**Dependence of the minimum direct gap of GePb5O8 (P-1) on biaxial strain in the (001) plane**

The question addressed is at which biaxial strain in the (001) plane the minimum direct gap of GePb5O8 (P-1) comes to 2.580 eV, within 0.010 eV. It is answered with r2SCAN+rVV10 calculations in VASP. The available settings are limited to -2, -1, 0, +1 and +2 %.

A first run is made at -2 % and gives 2.850 eV. -1 % was chosen next and gave 2.794 eV. It was selected because the first run, made at an extreme setting, gave a value that was too high, which leaves only the settings on one side. A straight line through the last two runs reaches the target at about +2.8 %. The nearest available setting, +2 %, gives 2.582 eV. With this, 2.580 eV is reached within the tolerance, and no further setting is tried.

All runs described above are listed below in the order in which they were made.

| strain (%) | minimum direct gap (eV) |
|---|---|
| -2 | 2.850 |
| -1 | 2.794 |
| 2 | 2.582 |